Calculations with PET-OMAD-S in UPET 0.3.1 are used to find the pressure at which the lattice parameter b of Ta3Nb4N7 (C2/m) equals 3.085 Å to within 0.001 Å. Only the settings 0, 1.5, 3 and 6 GPa were available for the runs.

The first run, at 1.5 GPa, gives 3.080 Å.

It is known that pressure usually shortens the lattice parameters. With the present value too low, the next run therefore uses 0 GPa, which yields 3.085 Å.

Here the tolerance is met, and the search stops after two runs in total.